The task is to find the pressure at which KCl (rock salt) has a Young's modulus of 25.70 GPa, within 0.60 GPa. The runs use PBEsol in VASP. Results can be obtained for 0, 2, 4 and 8 GPa, and for no other settings.

A first calculation at 4 GPa yields 33.59 GPa.
One run cannot tell which way lowers the value, so the next is at 8 GPa. It gives 37.57 GPa.
Turning around after the wrong step, the run at 2 GPa gives 30.54 GPa.
From the last two runs, a linear estimate gives about -2.1 GPa. Of the settings available, 0 GPa is nearest: 25.40 GPa.
Since this lies within the tolerance of the target value, no further runs are needed.